We want to find the biaxial strain in the (0001) plane at which TiOF (R-3m) has a volume per atom of 9.881 Å³, to within 0.005 Å³. The calculations use PBEsol in VASP. Calculations can be done at -1, -0.5, 0, +0.5 and +1 % and at no other settings.

Starting at 0 %, we obtain 9.902 Å³.

The current value is too high. From physics, stretching a crystal usually gives it more volume, so the search moves on to -0.5 %. The result is 9.883 Å³.

That meets the target, so we stop after two runs.